The question here concerns Ba2ZrSnO6 (P4/mmm): what biaxial strain in the (100) plane brings its minimum direct gap to 4.0 eV, give or take 0.1 eV? Calculations with HSE06@PBE, carried out in GPAW 26.7.0, provide the answer. It should be kept in mind that the geometries come from a prior relaxation with PBEsol. For this question we are restricted to runs at -1.5, 0, +1.5 and +3 %.

The search opens with a run at 0 %, and the result is 4.3 eV. The result is too high, but a single run leaves the direction open. A second calculation at +3 % gives 3.7 eV. Drawing a straight line through the two latest results, we expect the target near +1.5 %. We therefore run at +1.5 %, the closest setting available, and obtain 4.0 eV. The result is close enough to the target value of 4.0 eV to fall within the tolerance, and the search is complete after three runs.